We ask at which strain along [1-100] under uniaxial stress the volume per atom of Ge2BiSbS5 (R3m) reaches 23.724 Å³, within 0.020 Å³, and answer this with rev-vdW-DF2 calculations in VASP. It should be kept in mind that the calculations were restricted to 0, +1.5, +3 and +4.5 %.

At 0 %, the initial run returns 23.461 Å³.
The current value is too low, and the physics offers a clear guide here: stretching a crystal usually gives it more volume. Following this, the search turns to +3 %, where the value is 23.713 Å³.
The value falls within the tolerance, and the search stops here, having used two runs.